Tuning the shear modulus of Ge2SnN4 (Pm) by varying the share of Ge replaced by Si

Runs with PBEsol in the unnamed code are to find the share of Ge replaced by Si at which the shear modulus of Ge2SnN4 (Pm) is 63 GPa, within 1 GPa. Settings other than 0, 25, 50, 75 and 100 % cannot be run.

Beginning at 100 %: 73 GPa. Value too high at the extreme setting of the first run. That leaves settings on one side only. Next: 75 %, giving 67 GPa.

The last two points, joined by a straight line, give about 58 %. Closest available is 50 %, giving 63 GPa. This is within tolerance, and the search ends after three runs.